I searched for the biaxial strain in the (0001) plane that gives Mg2ZnO3 (P-3m1) a maximum zone-centre phonon frequency without LO shift of 594.0 cm⁻¹, accepting a deviation of 2.0 cm⁻¹. All runs used PBEsol with VASP 6.6.1. Calculations can only be run at the following settings: 0, +1, +2 and +3 %.

At 0 %, the calculation gives 614.7 cm⁻¹.

An extreme setting was used first, and the value it produced is too high. The remaining options are all on one side, so the next run is at +2 %, with the result 592.8 cm⁻¹.

This lies within the tolerance, so the search ends here.

An interpolation between the runs places 594.0 cm⁻¹ itself near +1.89 %.